### Finding the share of Co replaced by Cu that gives Co (fcc) a chosen lattice parameter a

For Co (fcc), we want the share of Co replaced by Cu that gives a lattice parameter a of 3.64 Å within 0.01 Å. Calculations with MACE-MPA-0 in MACE 0.3.16 settle this. Keep in mind that runs can be done only at 0, 25, 75 and 100 %.

We start at 25 % and obtain 3.55 Å. This is too low, and one run does not tell us which way to go. A second run at 100 % gives 3.64 Å. This is within the tolerance, so the search ends here.